**Mean nearest-neighbour distance search among crystals that contain yttrium**

Which of 12 crystals that contain yttrium has a mean nearest-neighbour distance of 2.0938 Å within 0.0400 Å? Candidates calculated in turn with PET-OMAD-S using UPET 0.3.1.

Mean atomic mass is available for every candidate:

| candidate | structure | mean atomic mass (u) |
|---|---|---|
| LaYSn6 | Fm-3m | 118 |
| LaYRu6B4 | P6/mmm | 73 |
| YScB2N4 | P4/mmm | 26 |
| YTaO4 | P-4m2 | 56 |
| Y3Sc2InSb6 | P3m1 | 100 |
| YAlInN3 | P3m1 | 45 |
| Y2AgGe2 | P4/mbm | 86 |
| YPd2Pb | Heusler | 127 |
| YScN2 | C2 | 40 |
| Y3Si2I | P-3m1 | 75 |
| Y2Sc2BN5 | I4/mmm | 35 |
| Y2HfB6 | R-3m | 47 |

Among crystals that contain yttrium, those with a higher mean atomic mass have mostly had a larger mean nearest-neighbour distance in earlier results, so the search uses mean atomic mass as a guide. First candidate: YPd2Pb. Mean nearest-neighbour distance: 2.9358 Å. Too high, so the search moves to a lower mean atomic mass. LaYRu6B4, with 73 u, gives 2.3093 Å. Linear estimate puts the mean atomic mass at about 54 u, so YTaO4 (56 u) is next. It gives 2.1030 Å. Accepted as the crystal looked for. Total: three runs.